We ask which of 8 crystals that contain caesium has an electronic permittivity of 3.586, within 0.050. The electronic permittivity is calculated with r2SCAN+D3(BJ) in the unnamed code, one candidate at a time. Structural relaxation had been carried out beforehand with r2SCAN, and these structures were used without change. As a starting point, the following table gives the band gap of each candidate, taken from earlier calculations.

| candidate | structure | band gap (eV) |
|---|---|---|
| CsSnCl3 | Pnma | 3.47 |
| Cs4Sn4Br5Cl7 | Pm | 3.23 |
| Cs2AsPH4O8 | Pm | 5.11 |
| CsPH2O4 | P2_1/m | 5.98 |
| Cs4Sn4BrCl11 | Pm | 3.37 |
| Cs2Sn2Br5Cl | Pmc2_1 | 2.84 |
| Cs3NbO8 | I-42m | 3.38 |
| CsSnBr3 | Pnma | 2.84 |

The choice of candidates is guided by earlier results for crystals that contain caesium, in which a larger band gap usually came with a lower electronic permittivity.

A first calculation on Cs3NbO8 yields 2.811. Since the value is too low, we move to a crystal with a smaller band gap, namely Cs2Sn2Br5Cl at 2.84 eV. Its result is 3.719. As the value is too high, the next candidate should have a larger band gap. For Cs4Sn4Br5Cl7, with 3.23 eV, the calculation gives 3.556. The value for Cs4Sn4Br5Cl7, 3.556, lies close enough to 3.586, which concludes the search after three runs.